Candidate search for a specified longitudinal speed of sound among crystals of four elements

This search looked for a crystal among 10 crystals of four elements whose longitudinal speed of sound was 5.185 km/s to within 0.200 km/s. Each candidate was calculated separately with PET-MAD-S 1.6 in UPET 0.3.1. Earlier calculations had already given volume per atom for every candidate. These values are listed below.

```
candidate    structure  volume per atom (Å³)
CdHgSeS           Pmm2                27.502
TaNb2V3N6          P-6                10.544
HfTa2NbN4         Cmmm                10.900
CsRbSCl6        P4/nmm                28.838
TiSi4GeN8           Pm                11.261
Zr2TaC2N        I4/mmm                12.174
Zn2Cd3Se2S3         Cm                24.097
AlInAsP           Pmm2                24.218
TiNbRu2O8         P2/m                10.817
Ga3In2Sb4P         R3m                29.568
```

The choice was guided by earlier results for crystals of four elements: in most of them, a larger volume per atom came with a lower longitudinal speed of sound.

For the first candidate, TaNb2V3N6, the calculated longitudinal speed of sound was 8.349 km/s.

Being too high, the value called for a crystal with a larger volume per atom. AlInAsP, at 24.218 Å³, was chosen and gave 5.160 km/s.

The tolerance was met with this crystal, and the search ended.